Calculations with r2SCAN+D3(BJ) (VASP) are used to find the share of Sn replaced by Zr that brings the lattice parameter c of SnS2 (P6_3mc) to 11.817 Å, within 0.005 Å. Calculations are available only at the following settings: 0, 25, 50, 75 and 100 %.

An initial run at 0 % gives 11.900 Å. An extreme setting was tried first. Its result was too high, which leaves only the settings on one side of it. Of these, 50 % is run next and gives 11.845 Å.

From a straight line through the last two runs, the target lies at about 75 %. The run at 75 %, the closest available setting, gives 11.827 Å. The linear estimate is 89 %. The nearest setting, 100 %, is calculated next and gives 11.801 Å. No available setting reproduces 11.817 Å within the tolerance. The results for 75 % and 100 %, which are neighbours, lie on either side of it. Of the two, 75 % is closer, at 11.827 Å. A linear estimate between them gives about 85 %.